There are 12 crystals that contain selenium to choose from. We look for one with a volume per atom of 25.44 Å³, within 0.40 Å³. The volume per atom is calculated with PBEsol in GPAW, one candidate at a time. The table below lists the candidates with their known mean atomic mass.

| candidate | structure | mean atomic mass (u) |
|---|---|---|
| AgBiTeSe | R3m | 130.86 |
| BaAg2Se2 | P-3m1 | 102.20 |
| GePb2Se3 | P-3m1 | 120.66 |
| Tl2PbSe3 | C2/m | 142.15 |
| Cu2ZnSnSe4 | I-4 | 78.38 |
| LiGaSeS | Pmn2_1 | 46.92 |
| LiInSe2 | P-4m2 | 69.93 |
| Sn3Te2Se | I4/mmm | 115.05 |
| AgTeSe2 | I4/mmm | 98.35 |
| GaCuSe2 | P-4m2 | 72.80 |
| ZrMoSe5 | I4mm | 83.15 |
| SnPb2TeSe2 | Imm2 | 136.44 |

We know something about crystals that contain selenium from earlier results. Their mean atomic mass and volume per atom mostly rise together. So a candidate with a higher mean atomic mass likely has a larger volume per atom.

First comes Cu2ZnSnSe4. The calculated volume per atom is 22.72 Å³. The last result is too low. We therefore try AgTeSe2, whose mean atomic mass of 98.35 u is higher. This gives 22.45 Å³. Here the rule of thumb does not hold. The result for AgTeSe2 went the wrong way. The mean atomic mass is not the only thing that counts. We try further candidates. We are below the target. Next is Sn3Te2Se, with a higher mean atomic mass of 115.05 u. Its result is 29.36 Å³. By a straight line through the last two results, we need a mean atomic mass of about 105.58 u. BaAg2Se2 has 102.20 u, the nearest value left. Its result is 25.53 Å³. This is the crystal we were looking for. The search stops here.